This section determines the biaxial strain in the (001) plane at which CsPbF3 (cubic perovskite) has a band gap of 2.46 eV, to within 0.01 eV, using LDA calculations in SIESTA. Only a fixed set of settings could be run, namely -1.5, -0.75, 0, +0.75 and +1.5 %.

At −1.5 %, the first calculation yielded 2.19 eV. At the extreme setting used first, the result came out too low. This left settings on one side only, and the following run, at 0 %, gave 2.39 eV. According to a linear estimate, the target lies at about +0.52 %. The run at +0.75 %, as close to this as the settings allow, gave 2.42 eV. A linear estimate from the last two results puts the target near +1.75 %. I used the closest available setting, +1.5 %, which gave 2.46 eV. Since this value lies within the tolerance, no further runs were needed, and the search took four runs in total.